Search among crystals of space group P4mm that contain chlorine for a given lattice parameter a

Target: a lattice parameter a of 3.497 Å, within 0.020 Å, among 10 crystals of space group P4mm that contain chlorine. Each candidate is calculated in turn with rev-vdW-DF2 in VASP.

For guidance, the already known mean atomic mass of every candidate is tabulated below.

| candidate | mean atomic mass (u) |
|---|---|
| Cu2AsCl | 59.37 |
| Ni2AsCl | 56.94 |
| Ni2PCl | 45.95 |
| Cd2PCl | 72.81 |
| Fe2PCl | 44.53 |
| GeSnCl2O2 | 49.04 |
| ScInPCl | 56.55 |
| Mn2BiCl | 88.58 |
| Mn2SbCl | 66.77 |
| Bi2BrClO2 | 94.22 |

Among crystals of space group P4mm that contain chlorine, a higher mean atomic mass has mostly gone with a larger lattice parameter a in earlier results. The choice is guided by this.

The search starts with Bi2BrClO2, for which a lattice parameter a of 3.928 Å is obtained.

The result is too high, so a crystal with a lower mean atomic mass is taken next: Cd2PCl, with 72.81 u. It gives 4.635 Å.

For Cd2PCl, the result went the wrong way, contrary to expectation from the mean atomic mass. Other factors evidently play a part. The search is continued. Since the last value exceeds the target, a candidate with a lower mean atomic mass is chosen. Ni2PCl (45.95 u) gives 3.486 Å.

This crystal matches the target, so the search is stopped. Total: three runs.